**Setting the pressure to get the target volume per atom for H4CSN2 (P2_1/c)**

My goal was a volume per atom of 10.5 Å³ for H4CSN2 (P2_1/c), within 0.1 Å³, by adjusting the pressure. I did the calculations in the unnamed code at the rVV10 level. Any run I do has to be at one of 0, 2, 4 and 8 GPa, as no other settings are possible.

Starting at 0 GPa, I got a value of 11.6 Å³. The value so far was too high. Since pressure lowers the volume per atom, I knew which side to go to, and the next run at 2 GPa gave 10.5 Å³. That falls within the tolerance, so I did not need further runs. It took two runs in all.